Which of 11 crystals of four elements has a maximum zone-centre phonon frequency without LO shift of 834.80 cm⁻¹, within 30.00 cm⁻¹? The maximum zone-centre phonon frequency without LO shift is calculated with MACE-MPA-0 in MACE, one candidate at a time. For each candidate, the volume per atom is available from earlier calculations, as listed here.

| candidate | volume per atom (Å³) |
|---|---|
| MgZnHgO3 (P3m1) | 14.064 |
| AlInBN3 (P3m1) | 10.660 |
| ScGaN2O8 (P-4) | 12.623 |
| ZrHfN2O (Cm) | 12.269 |
| Al5Co2PtRu2 (P4mm) | 13.013 |
| SnSbPS6 (R3) | 22.222 |
| LaTi2AgO6 (P4/mmm) | 12.064 |
| GaInBN3 (P3m1) | 10.920 |
| Ta4CoRuMo2 (R-3m) | 15.947 |
| Ba3Ta2PbO9 (P6_3/mmc) | 17.346 |
| TiSi2SnO8 (Pmmm) | 9.870 |

We can be guided by a trend seen before in crystals of four elements: those with a larger volume per atom mostly have a lower maximum zone-centre phonon frequency without LO shift.

1. We start with LaTi2AgO6. The calculation gives 731.22 cm⁻¹.
2. Since the value is too low, we look for a smaller volume per atom. AlInBN3, at 10.660 Å³, gives 1081.60 cm⁻¹.
3. Too high. We therefore choose GaInBN3, whose volume per atom is larger (10.920 Å³), and find 1035.26 cm⁻¹.

Let us take stock. The rule behind the search, applied to the results we have, says the wanted crystal should have a volume per atom from 10.920 Å³ to 12.064 Å³. Checking the untried candidates shows that none has a value there. The search therefore finishes without a match, and the closest result is still LaTi2AgO6's, at 731.22 cm⁻¹.